The question for NbRu3 (Cu3Au type) is at which pressure its mean nearest-neighbour distance reaches 2.700 Å, within 0.001 Å. We answer it with PBEsol calculations in VASP. We can run the calculations at 0, 2.5, 5, 7.5 and 10 GPa and at no other settings.

Our first run is at 10 GPa. It comes out at 2.694 Å. So far the result is too low. We know that pressure usually brings the atoms closer together, so that points to 7.5 GPa as the next setting. It gives 2.701 Å. That is inside the tolerance, so the search stops here after two runs. For the record, an interpolation between runs puts exactly 2.700 Å at about 7.86 GPa.